This memo sets out a search among 8 crystals that contain iridium for a density of 12.9 g/cm³ within 0.2 g/cm³, calculating one candidate at a time with MACE-MPA-0 in MACE 0.3.16. The candidates and their known mean atomic masses are listed below.

| candidate | mean atomic mass (u) |
|---|---|
| IrSnO4 (Cmmm) | 62 |
| Al3Cu2Ir (Fmm2) | 67 |
| Al2Cu3Ir3 (R-3m) | 103 |
| Ni3Ir (Pmm2) | 92 |
| CaIrSO2 (P4/mmm) | 59 |
| AgIr (R-3m) | 150 |
| Ir4Si3Ge (Pm) | 116 |
| Ir6MoSi6 (P6/mmm) | 109 |

Among crystals that contain iridium, a higher mean atomic mass has generally gone with a higher density in earlier results, and the search is steered accordingly.

First candidate: CaIrSO2, giving a density of 6.5 g/cm³. This is below the target, so a crystal with a higher mean atomic mass was chosen next: Ir4Si3Ge, whose mean atomic mass is 116 u. It gives 13.0 g/cm³. The result lies within tolerance of the target of 12.9 g/cm³, so the search closes with this crystal.